# Screening crystals of space group C2/m for a target effective hole mass

Which of 9 crystals of space group C2/m has an effective hole mass of 0.674 mₑ, within 0.090 mₑ? We calculate the effective hole mass for one candidate at a time with PBE in CP2K 2026.2. Earlier calculations provide the band gap for all candidates, as listed here.

```
candidate  band gap (eV)
CaMg2AsN             0.6
CdPb5Te6             0.7
Li2ScBiS4            1.6
K4NaCl5              5.0
Sr2HfSnO6            3.8
MgHfZnSe4            1.1
NaCrO2               1.8
La4Y2O9              3.9
Mg4SiGeO8            3.0
```

Among crystals of space group C2/m, a larger band gap mostly goes with a larger effective hole mass. Earlier results show this, and the search uses it.

We start with Sr2HfSnO6. It gives 2.107 mₑ. Above the target, so we move to a smaller band gap. Li2ScBiS4 has 1.6 eV and gives 0.687 mₑ. This crystal meets the target of 0.674 mₑ. The search ends here.